The question is at which share of In replaced by Al the lattice parameter b of In4As3P (Amm2) reaches 8.11 Å, within 0.03 Å. I answered it with calculations using SevenNet-l3i5 in SevenNet. Settings other than 0, 25, 50, 75 and 100 % could not be run, so only those values are covered.

The first run, at 0 %, gives 8.68 Å.

With the first run at the end of the range already too high, the search could only move one way. Running 25 % gave 8.51 Å.

Based on a straight line through the previous two runs, about 84 % should do it. Running at 75 %, the nearest option, gives 8.18 Å.

Still short of the target after a step the right way, so the run goes on to 100 %. It gives 8.01 Å.

No setting hits the target. The target of 8.11 Å lies between the results for 75 % and 100 %, two neighbouring settings, but neither is within tolerance. The closest is 75 % at 8.18 Å, and a straight line between the two results reaches the target at about 85 %.